For AlCuAg (P3m1), where does the density hit 7.42 g/cm³, to within 0.03 g/cm³, as we vary the pressure? We find out with EAM in LAMMPS. Keep in mind, though, that runs are possible at 0, 3, 6 and 9 GPa and nowhere in between.

Beginning at 0 GPa, the result is 7.15 g/cm³.

The value so far is too low, and since pressure raises the density, the next setting to try is 6 GPa, which gives 7.49 g/cm³.

With the target bracketed by 0 GPa and 6 GPa, 3 GPa is the natural next setting. It gives 7.32 g/cm³.

Neither neighbouring setting does the job. The result for 3 GPa and the one for 6 GPa bracket the target of 7.42 g/cm³, but both are outside the tolerance, so the search stops without a match. The nearer one is 6 GPa, at 7.49 g/cm³, and interpolating linearly between them puts the target at about 4.8 GPa.